Among 13 crystals with the fluorite structure, which one has a mean nearest-neighbour distance close to 2.431 Å? We accept anything within 0.020 Å. Each run is an SCAN calculation in VASP.

One thing is known in advance: the mean atomic mass. This table gives it for each candidate.

```
candidate  mean atomic mass (u)
SbO2                       51.3
PbH2                       69.7
CoCu2                      62.0
HfS2                       80.9
CoSi2                      38.4
HfO2                       70.2
IrSn2                     143.2
BiO2                       80.3
CdF2                       50.1
PO2                        21.0
HfSi2                      78.2
HfSe2                     112.1
ZrO2                       41.1
```

Among crystals with the fluorite structure, earlier results link the two properties. A higher mean atomic mass mostly comes with a larger mean nearest-neighbour distance. That guides the next choice. Take CoCu2 first. It gives 2.379 Å. The result is too low, so the next mean atomic mass should be higher. PbH2 has 69.7 u. It gives 2.418 Å. That is close enough to the target. This crystal is the one, and it took two runs to find.